# Selecting a crystal by maximum zone-centre phonon frequency without LO shift among crystals that contain lead

Among 11 crystals that contain lead, a crystal with a maximum zone-centre phonon frequency without LO shift of 303.6 cm⁻¹, within 10.0 cm⁻¹, is sought. Each maximum zone-centre phonon frequency without LO shift comes from a PET-OMat-S calculation in UPET, done one candidate after another.

Values of the volume per atom from earlier calculations are collected below for all candidates.

```
candidate,volume per atom (Å³)
GePb5C4 (Imm2),21.52
Pb4Te2SeS (P2/m),31.88
VPbO4 (I4_1/amd),14.73
HfPb (CsCl type),23.97
Si2Sn3Pb3 (Pmm2),34.41
GdAgPb (P6_3/mmc),25.51
Pt6Si2Pb (P-6),16.38
Ag2SnPbSe4 (I-4),31.39
Mg10InPb (P-62m),23.52
Ge15Pb (P3m1),25.08
Li4InAgPb2 (R-3m),19.72
```

Among crystals that contain lead, a larger volume per atom has mostly gone with a lower maximum zone-centre phonon frequency without LO shift in earlier results. The search uses this as a guide.

1. Starting with Ge15Pb, the maximum zone-centre phonon frequency without LO shift comes out as 269.4 cm⁻¹.
2. HfPb follows, as its volume per atom of 23.97 Å³ is smaller and the last result was too low. The result is 104.6 cm⁻¹.
3. The result for HfPb moved away from the target, against the rule of thumb, so volume per atom is not all that counts. The search goes on. Since the result is too low, Li4InAgPb2 is chosen for its smaller volume per atom (19.72 Å³). It gives 302.9 cm⁻¹.

With the target of 303.6 cm⁻¹ met within the tolerance, this crystal is the one that was looked for.